This part looks for the shear strain between [001] and [110] that gives MgSe (zinc blende) a minimum direct gap of 4.93 eV, within 0.01 eV. All runs use GLLB-SC in GPAW 26.7.0. For the structures, we relied on a prior relaxation with HSE06. Calculations are only available at the following settings: 0, +1.12, +2.25 and +3.38 %.

At 0 %, the first run gives 4.99 eV. A first run at the outermost setting gave a value that was too high. The only way to go from there is toward the other end, so we tried +1.12 % next and got 4.93 eV. That is inside the tolerance for a target of 4.93 eV, so we stop after two runs.